The task is to find a crystal with a minimum optical phonon frequency of 58.81 cm⁻¹, within 2.00 cm⁻¹. There are 14 crystals of space group R3m that contain arsenic to choose from. We calculate them one by one with r2SCAN in the unnamed code. We already have the mean nearest-neighbour distance for all candidates from earlier calculations. They are listed below.

```
candidate,mean nearest-neighbour distance (Å)
AlGaIn2As4,2.5013
In3BAs2P2,2.3677
AlIn4As5,2.5828
Ga7Sb2As2P3,2.4333
GaAl3As4,2.4566
Ga5AsP3N,2.2462
Al4GaAsP4,2.3765
Al7Sb2As4P,2.4704
Al5Sb4As,2.6067
In7Sb2As4P,2.6534
Al7Sb3As4,2.5124
B7Sb2As2P3,2.0358
Ga5SbAs3P,2.4432
In7Sb3As4,2.6931
```

For crystals of space group R3m that contain arsenic, earlier results link mean nearest-neighbour distance and minimum optical phonon frequency. Where the mean nearest-neighbour distance is larger, the minimum optical phonon frequency is mostly lower. This helps us pick candidates.

First we calculate Al5Sb4As. Its minimum optical phonon frequency is 40.93 cm⁻¹.

This lies below the target. So we move to a smaller mean nearest-neighbour distance. Al4GaAsP4 has 2.3765 Å and gives 60.79 cm⁻¹.

The result is close enough to 58.81 cm⁻¹, and the search stops here.